### Setting the electron affinity of SiGe (zinc blende) by thickness of a hydrogen-capped film with (110) faces

For SiGe (zinc blende), the thickness of a hydrogen-capped film with (110) faces is varied until the electron affinity equals 2.870 eV within 0.030 eV. Each run is a revTPSS calculation in VASP. Structural relaxation was done separately, with PBEsol, prior to these calculations. Runs are available only at the following settings: 3.9, 5.9, 7.8 and 9.8 Å.

The search starts at 7.8 Å, which gives 3.441 eV. The result is above the target. A second run at 5.9 Å is needed to see which way to go, and it gives 3.255 eV. Continuing in the same direction, the run at 3.9 Å gives 2.853 eV. The result meets the target of 2.870 eV within tolerance. The search ends after three runs.